What strain along [0001] under uniaxial stress gives MgHgO2 (R-3m) the mean nearest-neighbour distance we want?

The aim is to find the strain along [0001] under uniaxial stress that gives MgHgO2 (R-3m) a mean nearest-neighbour distance of 2.0300 Å, within 0.0010 Å. This is worked out with a series of calculations using PBEsol in VASP. Runs are possible at -1.2, 0, +1.2 and +2.4 %, and at no other settings.

The first run, at 0 %, gives 2.0196 Å.

Physics gives a clear hint here, since stretching a crystal usually moves its atoms apart. As the value so far is too low, the next step is +1.2 %, which yields 2.0294 Å. This meets the target of 2.0300 Å within the tolerance, so no further runs are needed. In all, the search took two runs.